For Ag (C2/m), we look for the biaxial strain in the (001) plane that gives a strain normal to the plane of −1.9 % (within 0.4 %). Calculations with rVV10 in VASP 6.6.1 will tell us. The answer must come from the settings we can actually run. Those are -2.4, -1.2, +1.2 and +2.4 %, and only those.

We begin with a run at +2.4 %. It returns −3.7 %. So far the value is too low. Since a crystal that is stretched in a plane usually gets thinner across it, the search moves to +1.2 %. That run gives −1.8 %. That meets the tolerance. No further runs are needed. Between the runs, interpolation places exactly −1.9 % near +1.26 %.